At which biaxial strain in the (001) plane does SiO2 (rutile) attain a minimum direct gap of 6.924 eV, within a tolerance of 0.050 eV? Calculations with HSE06@PBE in GPAW are used to answer this. Prior to these calculations, all structures were relaxed with PBE. The set of admissible settings is restricted to -3, -1.5, 0, +1.5 and +3 %.

A first calculation is carried out at 0 %. It gives 7.158 eV. The value exceeds the target, but one run alone does not indicate the direction of change. A second calculation at -1.5 % gives 7.418 eV. A straight line through the last two runs reaches the target at about +1.4 %. The nearest available setting is +1.5 %, which gives 6.923 eV. This is sufficiently close to 6.924 eV, and the search concludes at this point.